Among 12 films that contain chlorine, a crystal with an electron affinity of 1.55 eV, within 0.10 eV, was sought. The electron affinity was calculated for one candidate at a time with PBEsol in GPAW 26.7.0. Earlier calculations give the following values of the band gap for the candidates.

| candidate | crystal structure | film | band gap (eV) |
|---|---|---|---|
| KTlCl2(10-10) | P-3m1 | 15.0 Å | 3.580 |
| CuCl(11-20) | wurtzite | 7.4 Å | 1.356 |
| Cs2NaInCl6(110) | Fm-3m | 7.4 Å | 3.265 |
| KCl(001) | rock salt | 12.5 Å | 5.040 |
| RbGeCl3(100) | P2_1/m | 10.9 Å | 3.701 |
| Rb2CaH3Cl(001) | – | 15 Å, Cl at the surface | 3.368 |
| Zn6As3BrCl2(10-10) | P31m | 12.3 Å | 0.620 |
| PbCl2(110) | fluorite | 12.2 Å | 3.143 |
| K2BrCl(11-20) | R-3m | 4.5 Å | 4.347 |
| CsNiCl3(11-20) | P6_3/mmc | 10.6 Å | 0.371 |
| GeSnPCl(11-20) | R3m | 3.9 Å | 0.624 |
| Ag2BrCl(11-20) | R-3m | 7.9 Å | 0.950 |

The choice of candidates relied on earlier results for films that contain chlorine, in which the electron affinity is mostly smaller where the band gap is larger.

Starting with Zn6As3BrCl2(10-10), the electron affinity comes out as 4.26 eV.

Since the value exceeds the target, K2BrCl(11-20) was taken next because of its larger band gap of 4.347 eV. The result is 1.54 eV.

This crystal meets the criterion, and the search stops here.